At which share of S replaced by Se does AlAgS2 (P3m1) attain a lattice parameter c of 6.8640 Å, to within 0.0040 Å? This was determined from PBEsol calculations performed with CP2K. Calculations are available only at the following settings: 0, 5.56, 12.5 and 25 %.

The search started at 5.56 % with a result of 6.8492 Å. This is too low, and since the direction of change is not yet known, a second run was made at 12.5 %. It gives 6.8613 Å. The tolerance is thus satisfied, and the search terminates after two runs.